The aim is a volume per atom of 45.4 Å³ (tolerance 0.4 Å³) for CsPbI3 (cubic perovskite), to be reached by adjusting the pressure. All runs are carried out with Quantum ESPRESSO at the PBE level. No settings other than 0, 1, 2, 3 and 4 GPa are available for runs.

Starting at 1 GPa, the calculation yields 49.4 Å³.

A value that is too high has been obtained up to this point. Given that pressure lowers the volume per atom, the next run is made at 2 GPa. The result is 47.2 Å³.

From a straight line through the two latest points, the target is expected at about 2.8 GPa. A run at 3 GPa, the nearest possible setting, gives 45.4 Å³.

The tolerance is met, and no further runs are needed. In all, three runs were made.